# Finding a target volume per atom for Li (fcc) by varying the biaxial strain in the (111) plane

Using MS2 in GPAW, we calculate the volume per atom of Li (fcc) at several settings of the biaxial strain in the (111) plane, looking for the one that gives 20.6 Å³ within 0.1 Å³. Runs are available at 0, +1, +2 and +3 % and at no other settings.

We start at +3 % and get 20.9 Å³. It helps to recall that stretching a crystal usually gives it more volume. With the value too high, this points us toward +1 %, which gives 20.3 Å³. From a linear estimate through the last two runs we get about +2.0 %, so we run at the nearest available setting, +2 %. It gives 20.6 Å³. This is within the tolerance of the target, so the search ends here after three runs.